Which of 15 crystals that contain potassium has a band gap of 5.31 eV (tolerance 0.20 eV)? Candidates are evaluated sequentially with r2SCAN+rVV10 in VASP. All structures had been relaxed with PBEsol prior to these calculations.

The following table lists the known mean atomic mass of each candidate.

| candidate | structure | mean atomic mass (u) |
|---|---|---|
| KNaGa2O4 | P-1 | 33.2 |
| KInS2 | R-3m | 54.5 |
| KNaGa2O4 | C2/m | 33.2 |
| CsKY2Cd2N4 | I-42m | 63.1 |
| KLaTi2O6 | Amm2 | 37.0 |
| KLaTi2O6 | P4/mmm | 37.0 |
| KBeSb | P6_3mc | 56.6 |
| K2NaN9 | C2/m | 18.9 |
| KInSe2 | I-42d | 78.0 |
| KMgSb | P6_3mc | 61.7 |
| K2TeBr3Cl3 | R3m | 61.3 |
| KCNO | Pbcm | 20.3 |
| KLiNb2O6 | R3 | 32.8 |
| KLaIrO4 | I4mm | 62.0 |
| KLaHf2O6 | Amm2 | 63.1 |

The selection is guided by earlier results for crystals that contain potassium: in these, the band gap mostly falls as the mean atomic mass rises.

Starting with KLaIrO4, the band gap is 0.00 eV. The result is too low. Next is a crystal with a lower mean atomic mass: KCNO, with 20.3 u. It gives 5.24 eV. The crystal therefore matches the target of 5.31 eV within tolerance, after two runs.